**Worked exercise: screening crystals of space group Cmmm for a given density**

Out of 15 crystals of space group Cmmm, the aim was to find one with a density of 6.30 g/cm³, allowing 0.20 g/cm³. Candidates were calculated one after another with MACE-MPA-0 in MACE.

The mean atomic mass of each candidate was already known and was listed in the table below.

| candidate | mean atomic mass (u) |
|---|---|
| Y2ScTaO7 | 46.88 |
| Ba3ZrSn2O9 | 58.98 |
| Ba4Zr5SnO15 | 54.57 |
| Mg3ZnO4 | 25.29 |
| Sc2Al3BiO9 | 34.92 |
| VInO4 | 38.29 |
| HfV3N4 | 48.42 |
| As2O5 | 32.83 |
| BaCuO2 | 58.22 |
| ZrHf2NbO8 | 55.76 |
| Hf2TiN | 104.71 |
| W3MoSi8 | 72.68 |
| NbBiSe4 | 102.96 |
| SiSnSe4 | 77.11 |
| PtIr | 193.65 |

Among crystals of space group Cmmm, earlier results showed that the density was mostly higher where the mean atomic mass was higher. The search followed this trend.

1. The first candidate was VInO4, whose density came out as 5.42 g/cm³.
2. Since the value was below the target, the search moved to a higher mean atomic mass with Y2ScTaO7, at 46.88 u, which gave 5.81 g/cm³.
3. The last value fell short of the target, so Ba4Zr5SnO15, with its higher mean atomic mass of 54.57 u, was calculated next, giving 5.93 g/cm³.
4. The value lay below the target, so the search moved to a higher mean atomic mass. For BaCuO2, with 58.22 u, the calculation gave 6.03 g/cm³.
5. Since the value was below the target, the search moved to a higher mean atomic mass with Ba3ZrSn2O9, at 58.98 u, which gave 6.56 g/cm³.

After five runs, the search was stopped. The results gathered and the guiding rule placed the mean atomic mass of the wanted crystal between 58.22 u and 58.98 u, but no remaining candidate had a value there. Of the crystals computed, Ba3ZrSn2O9 came closest, with 6.56 g/cm³.